# A target formation energy among crystals that contain hafnium

Which of these 15 crystals that contain hafnium reaches a formation energy of -0.571 eV/atom? A miss of up to 0.090 eV/atom is allowed. We compute the formation energy of one candidate after another, using PBEsol in VASP.

Each candidate's mean nearest-neighbour distance is already known from earlier work. Here they are.

| candidate | structure | mean nearest-neighbour distance (Å) |
|---|---|---|
| HfNb3N4 | R-3m | 2.197 |
| Hf3Nb4C3N4 | Cm | 2.203 |
| Hf8B3NO4 | R-3m | 2.283 |
| Hf4SiGeSn2O16 | P-4m2 | 1.862 |
| MgHfN2 | I-42d | 2.064 |
| HfTiNO | R3m | 2.146 |
| HfWS4 | Cmmm | 2.400 |
| Zr3Hf2Ti3N8 | P2/m | 2.170 |
| Hf3WO8 | Amm2 | 2.066 |
| YZrHf2 | P-6m2 | 3.129 |
| ZrHf2TiSi4 | Pmm2 | 2.654 |
| HfTiTa2O8 | I4/mmm | 2.128 |
| HfCr2N3 | I4/mmm | 2.029 |
| Zr2HfN3 | C2/c | 2.248 |
| HfTaNb2C2 | P3m1 | 2.194 |

Earlier work on crystals that contain hafnium helps here. In those crystals, the formation energy mostly rises as the mean nearest-neighbour distance rises. So we pick candidates accordingly.

Start with Zr3Hf2Ti3N8. The calculated formation energy is -1.930 eV/atom.

The result is below the target. We move to ZrHf2TiSi4, with a larger mean nearest-neighbour distance of 2.654 Å. Its result is -0.570 eV/atom.

That matches -0.571 eV/atom. The search ends after two runs.